Finding the strain along [0001] under uniaxial stress that gives Ti3Al2W3C4 (P3m1) the wanted transverse strain

For Ti3Al2W3C4 (P3m1), the transverse strain should come to 0.43 %, within 0.04 %, and the task is to find the strain along [0001] under uniaxial stress that does this. Calculations are made with r2SCAN in VASP 6.6.1. The calculations can be set up at -1.6, -0.8, +0.8 and +1.6 %, and at no other settings.

Starting at −0.8 %, the calculation gives 0.21 %. So far the result is too low. It is known that a crystal that is stretched in one direction usually shrinks across it. That points to −1.6 % as the next setting, and it gives 0.42 %. This meets the target of 0.43 % within the tolerance, which ends the search.